**Screening of crystals of three elements for elastic constant C44**

This memo describes a search among 13 crystals of three elements for one with an elastic constant C44 of 79 GPa, within 5 GPa. Candidates are calculated one by one with SevenNet-l3i5+D3(BJ) in SevenNet.

For each candidate, the volume per atom is already known from previous calculations and is listed below.

```json
[
  {"candidate": "GePbBr6 (P312)", "volume per atom (Å³)": 33.75},
  {"candidate": "Li3AgBr4 (R-3m)", "volume per atom (Å³)": 20.78},
  {"candidate": "Ba2Hf7S16 (R-3)", "volume per atom (Å³)": 22.18},
  {"candidate": "Hf4SeS7 (P3m1)", "volume per atom (Å³)": 22.02},
  {"candidate": "ScAlO3 (R3c)", "volume per atom (Å³)": 9.83},
  {"candidate": "YSc4N5 (R-3m)", "volume per atom (Å³)": 11.82},
  {"candidate": "Sc3InO6 (R3)", "volume per atom (Å³)": 12.07},
  {"candidate": "ScPdAs (half-Heusler)", "volume per atom (Å³)": 19.10},
  {"candidate": "ZrSi5N8 (R-3m)", "volume per atom (Å³)": 9.16},
  {"candidate": "ZrGeO4 (I4_1/amd)", "volume per atom (Å³)": 12.01},
  {"candidate": "Zn3In2Te6 (P3m1)", "volume per atom (Å³)": 30.79},
  {"candidate": "MgTiO3 (cubic perovskite)", "volume per atom (Å³)": 11.14},
  {"candidate": "Nb2Mo2O11 (R-3m)", "volume per atom (Å³)": 16.04}
]
```

Previous results for crystals of three elements suggest that a larger volume per atom is mostly accompanied by a lower elastic constant C44. The next candidate is chosen on this basis.

Starting with ScPdAs, the calculation yields an elastic constant C44 of 28 GPa.

With the result too low, a candidate with a smaller volume per atom is selected, namely YSc4N5 at 11.82 Å³. It yields 141 GPa.

A linear estimate from the last two results places the target near a volume per atom of 15.81 Å³. The closest remaining candidate is Nb2Mo2O11, at 16.04 Å³. Its result is 18 GPa.

From a straight line through the previous two results, the target should lie at a volume per atom of about 13.95 Å³. The nearest remaining crystal, Sc3InO6 at 12.07 Å³, gives 75 GPa.

The crystal sought has thus been found after four runs.